Finding the share of Sr replaced by Pb that gives Sr2CuO3 (Immm) a target volume per atom

The aim is to find the share of Sr replaced by Pb at which Sr2CuO3 (Immm) has a volume per atom of 14.556 Å³ (tolerance 0.030 Å³). Calculations were run with r2SCAN in the unnamed plane-wave code. The available settings are limited to 0, 25, 50, 75 and 100 %.

The first run, at 75 %, gives 14.924 Å³. As the result exceeds the target and one run cannot indicate the way to go, a further calculation is done at 100 %, with a result of 15.087 Å³. From a linear estimate the target should lie at roughly 19 %. The run is made at 25 %, the closest available setting, and returns 14.613 Å³. The change was in the right sense but insufficient, so 0 % is tried, with a result of 14.469 Å³. The search closes with no setting found. 25 % gives the closest result, 14.613 Å³, and is one of the two neighbouring settings 0 % and 25 % whose results bracket 14.556 Å³. Joining those results with a straight line gives about 15 % for the target.

All of the runs described above are given in the following table, in the order in which they were made.

```
share replaced (%)  volume per atom (Å³)
75                                14.924
100                               15.087
25                                14.613
0                                 14.469
```